# Finding the biaxial strain in the (001) plane that gives PHF2 (P2_12_12_1) a desired volume per atom

This section seeks the biaxial strain in the (001) plane at which PHF2 (P2_12_12_1) attains a volume per atom of 11.846 Å³, to within 0.020 Å³, using vdW-DF-cx as implemented in SIESTA. Calculations are available only at -2.25, -1.5, -0.75 and 0 %, so the answer can be given only in terms of these settings.

The search begins at -0.75 %, where the calculation yields 11.699 Å³.

The value obtained so far is too low, and since stretching a crystal usually gives it more volume, the next run was placed at 0 %, which gave 11.849 Å³.

No further calculation is required, as this result already lies within the tolerance.